We look for the pressure at which SbSeS (C2/m) has a volume per atom of 23.1 Å³, within 0.1 Å³, using PBE+D3(BJ) calculations in VASP 6.6.1. Calculations are available only at the following settings: 0, 0.5, 1 and 1.5 GPa.

The search begins at 0 GPa, with a result of 24.1 Å³. So far the result is too high. It is known that pressure lowers the volume per atom. The search therefore continues with 1 GPa and obtains 23.4 Å³. The linear estimate from the last two runs is about 1.43 GPa. We take 1.5 GPa, the nearest setting available, and obtain 23.1 Å³. The run at 1.5 GPa gives 23.1 Å³, which meets the target. That ends the search after three runs.